Task: which of 14 crystals that contain scandium has a Young's modulus of 211.87 GPa, within 10.00 GPa? We calculate the Young's modulus with PET-OMat-S in UPET 0.3.1, one candidate at a time. Here is the formation energy for each candidate, taken from earlier calculations.

| candidate | formation energy (eV/atom) |
|---|---|
| ScGa5N6 (P-4m2) | −0.677 |
| Sc2ZrNbAg4 (Pmm2) | −0.006 |
| ScMn2S3 (Immm) | −1.008 |
| Sc4AlInFe2 (Pmmm) | −0.308 |
| ScHfSn (P4/nmm) | −0.492 |
| Y2Sc4GaN7 (R3m) | −1.587 |
| Sc3AlCu2 (P4/mmm) | −0.336 |
| Li3Sc (Cu3Au type) | 0.249 |
| ScMn6Si3Sn3 (P-6m2) | −0.204 |
| YSc2N3 (Immm) | −1.857 |
| ScPb3B3 (R3m) | 0.614 |
| ScInS2 (P6_3/mmc) | −1.320 |
| Sc2Al2GaN5 (Imm2) | −1.288 |
| Sc4GaN5 (R-3m) | −1.571 |

Earlier results for crystals that contain scandium show a pattern. Those with a higher formation energy mostly have a lower Young's modulus. This guides our choice.

First we calculate YSc2N3. Its Young's modulus is 319.71 GPa. This is too high. So we pick a crystal with a higher formation energy: ScGa5N6, with −0.677 eV/atom. It gives 208.26 GPa. The search ends here, after two runs. This is the crystal we looked for.